**Picking from crystals that contain germanium by effective electron mass**

I look for an effective electron mass of 0.41 mₑ, within 0.01 mₑ, among 13 crystals that contain germanium. The calculations are done with TPSS in VASP 6.6.1, one crystal at a time.

For each candidate the minimum direct gap is already available from earlier calculations. I list them here.

\begin{tabular}{lr}
\hline
candidate & minimum direct gap (eV) \\
\hline
Mg2GeSn2O8 (C2/m) & 1.89 \\
Cd2GeSn2O8 (C2/m) & 0.83 \\
SiGeO4 (Imm2) & 3.90 \\
Si2GeN4 (R3m) & 2.74 \\
Si4GePbN8 (R3m) & 1.10 \\
ZrGeO4 (P-4m2) & 1.02 \\
HfGeO4 (Cmmm) & 1.62 \\
Si3GeO8 (Cmmm) & 3.78 \\
RbGeI3 (cubic perovskite) & 0.61 \\
ZnGeO3 (R3c) & 1.54 \\
Ag2GePbTe4 (Ama2) & 0.53 \\
HfSi4GeN8 (R3m) & 1.58 \\
ScTaGe2O6 (Fm-3m) & 1.66 \\
\hline
\end{tabular}

For crystals that contain germanium, I know from earlier results that the effective electron mass mostly rises with the minimum direct gap. Where I need a larger effective electron mass, I pick a candidate whose minimum direct gap is larger. The first candidate is ScTaGe2O6. It gives 0.28 mₑ. That is too low, so I turn to a crystal with a larger minimum direct gap: Si2GeN4, at 2.74 eV. It gives 0.36 mₑ. A straight line through the last two results puts the target at a minimum direct gap of about 3.42 eV. Of the crystals left, Si3GeO8 comes nearest, at 3.78 eV, and it gives 0.41 mₑ. This is near enough to 0.41 mₑ, and I take this crystal as the one sought.